**Finding the strain along [001] under uniaxial stress that gives C (diamond) the wanted volume per atom**

For C (diamond), we search for the strain along [001] under uniaxial stress that gives a volume per atom of 5.622 Å³ within 0.005 Å³, calculating each setting with MACE-MPA-0 in MACE 0.3.16. Keep in mind that calculations are available only at -3, -2, -1 and 0 %, so the answer has to be one of these settings.

The calculation at 0 % comes out at 5.725 Å³. So far the result is too high. Recall that stretching a crystal usually gives it more volume. Following that, we try −2 % next and obtain 5.655 Å³. Fitting a straight line to the last two results suggests −2.9 %. Rounding to the nearest available setting, we run −3 % and get 5.622 Å³. The result lies within the tolerance, and we are done.